# Screening crystals of space group P3m1 for a target minimum direct gap

This study searches among 11 crystals of space group P3m1 for one with a minimum direct gap of 2.90 eV, to within 0.08 eV, calculating candidates one by one with revPBE in GPAW.

Previous calculations supply the volume per atom of all candidates, as shown in the table below.

```
candidate,volume per atom (Å³)
B2SbAs,16.318
CaBe2CS,13.282
GaBP2,16.559
Pb2TeSe,42.483
HfSiC2,13.568
SiC,10.684
Cd2TeSe,33.707
GaAlP2,21.456
SiGePb2C4,15.087
MgZnO2,12.576
BaAlSiH,21.767
```

Earlier results for crystals of space group P3m1 show that those with a larger volume per atom mostly have a smaller minimum direct gap. This trend guides the choice of the next candidate.

Starting with CaBe2CS, we obtain 2.21 eV. The result lies below the target, so the next choice is SiC, with a smaller volume per atom of 10.684 Å³. This gives 2.87 eV. This is the crystal the search was looking for, so no further candidates need to be checked.